A target density among crystals of two elements

The search looks among 8 crystals of two elements for one with a density of 4.46 g/cm³, within 0.30 g/cm³. Each candidate is calculated in turn with PBEsol in Quantum ESPRESSO.

The mean atomic mass is already available for each candidate. It is shown in the table.

```
candidate  structure  mean atomic mass (u)
NbW2           P-3m1                153.53
CuPt            R-3m                129.31
FeNi3           Cmmm                 57.98
ScN        NiAs type                 29.48
Ag3As       P6_3/mmc                 99.63
In3Pd2         P-3m1                111.46
FePd         WC type                 81.13
Zr3Hg          Pm-3n                118.57
```

The search was guided by earlier results for crystals of two elements. In these, the density is mostly higher where the mean atomic mass is higher.

The first calculation, for NbW2, gives 15.75 g/cm³.

This is too high. A crystal with a lower mean atomic mass is next. This is ScN, with a mean atomic mass of 29.48 u. It gives 4.38 g/cm³.

This is the crystal that was looked for. No further crystals were checked.